The aim was a maximum zone-centre phonon frequency without LO shift of 381.80 cm⁻¹ for AlGa2InAs4 (P-4m2), within 0.50 cm⁻¹, by adjusting the strain along [100] under uniaxial stress. All runs were PET-OMAD-S+D3(BJ) calculations in UPET 0.3.1. We can run at -3.6, -2.4, -1.2 and 0 %, but not at anything in between or beyond those.

At 0 %, the starting point, the result was 371.81 cm⁻¹.
The first run used a setting at one end of the range, and its result was too low. That leaves only the settings on one side, so I tried -2.4 % next, which gave 378.95 cm⁻¹.
A linear estimate from the last two points puts the target at roughly -3.4 %, so the next run was at -3.6 %, the closest available setting, giving 382.02 cm⁻¹.
That falls within the tolerance, so no further runs were needed.